The question is at which share of Al replaced by Ga the mean nearest-neighbour distance of LiAlO2 (P3m1) reaches 1.814 Å, within 0.003 Å. We answer it with MACE-MPA-0 calculations in MACE 0.3.16. No settings other than 0, 33.3, 66.7 and 100 % can be used for a run.

At 100 %, the first calculation gives 1.855 Å. Because the opening run was made at an extreme setting and already gave a value that is too high, the search can only move in one direction. We continue with 66.7 %, which yields 1.814 Å. The result is within the tolerance, which completes the search. In total we made two runs.